Using MACE 0.3.16 with MACE-MPA-0, we looked for the share of In replaced by Al at which InSe (rock salt) attains a mean nearest-neighbour distance of 2.86 Å, accepting results within 0.01 Å. Runs are available at 0, 25, 50, 75 and 100 % and at no other settings.

Our first calculation was done at 0 %. It yields 2.98 Å. Because the first run was already at a limit of the range and came out too high, the remaining choices all fall on one side. 50 % was next in line and produced 2.86 Å. This is within the tolerance of the target value, so the search ends here after two runs.